Looking for the biaxial strain in the (10-10) plane that puts the mean nearest-neighbour distance of ZnTe (P6_422) at 2.6631 Å to within 0.0020 Å, using PBEsol calculations in Quantum ESPRESSO. The available settings are limited to -3, -2, -1 and 0 %, and the answer must be sought among these.

We started at -1 % and got 2.6481 Å.

0 % is the next setting to try, since the current value is too low and stretching a crystal usually moves its atoms apart. It comes out at 2.6625 Å. That matches 2.6631 Å within the tolerance. Search finished.